For Cd5SeS4 (R3m), the biaxial strain in the (0001) plane giving an in-plane stress of 0.67 GPa within 0.09 GPa is sought by calculation (r2SCAN, VASP). Available settings for the runs: -1, -0.5, +0.5 and +1 %. No other values can be run.

Starting at +1 %, the result is 0.95 GPa. Value too high at this point. Because more stretching needs more tensile stress, the correction points toward -0.5 %. Run at -0.5 %: -0.49 GPa. A linear estimate gives about +0.71 %. Run at +0.5 %, nearest possible: 0.48 GPa. Between +0.5 % and +1 % there is no further setting, and the target 0.67 GPa lies between their results without either being within tolerance. Nearest result: 0.48 GPa, from +0.5 %. Estimated crossing by straight line: about +0.70 %.